The task is to find a crystal among 9 crystals of space group P6_3mc whose minimum direct gap is 6.8 eV. A deviation of 0.1 eV is allowed. We calculate one candidate after another with r2SCAN in VASP. Before these calculations, all structures were relaxed with PBE. We already have the mean atomic mass of each candidate. The table shows these values.

\begin{tabular}{lr}
\hline
candidate & mean atomic mass (u) \\
\hline
H4NF & 6.17 \\
AlGa2As3 & 65.20 \\
AlGa2P3 & 43.23 \\
Mg2HgS3 & 57.56 \\
AlGa2Sb3 & 88.62 \\
Sr3GaPO7 & 39.63 \\
MgS & 28.18 \\
AlSbO4 & 35.46 \\
AlGa2N3 & 34.74 \\
\hline
\end{tabular}

Earlier data on crystals of space group P6_3mc help here. In these, the minimum direct gap is mostly smaller where the mean atomic mass is higher. This tells us which candidate to try.

We begin with AlGa2N3, which gives 2.8 eV. Too low. We move to a lower mean atomic mass and choose H4NF (6.17 u). The result is 6.8 eV. The result is close enough to the target. This crystal is the answer.